Tuning the mean nearest-neighbour distance of Zn2TeS (P3m1) by biaxial strain in the (0001) plane

This search finds the biaxial strain in the (0001) plane for which Zn2TeS (P3m1) reaches a mean nearest-neighbour distance of 2.3729 Å, with a tolerance of 0.0010 Å. Runs use PBEsol in Quantum ESPRESSO 7.5. The answer must come from runs at -3, -2, -1 and 0 %, since these are the only settings that can be computed.

A first calculation at 0 % yields 2.3992 Å. The value is too high. Since stretching a crystal usually moves its atoms apart, the next run uses -2 %, which gives 2.3818 Å. From a straight line through the last two points, the target lies near -3.0 %. At -3 %, the nearest setting, the result is 2.3734 Å. That meets the target within the tolerance. The search stops here after three runs.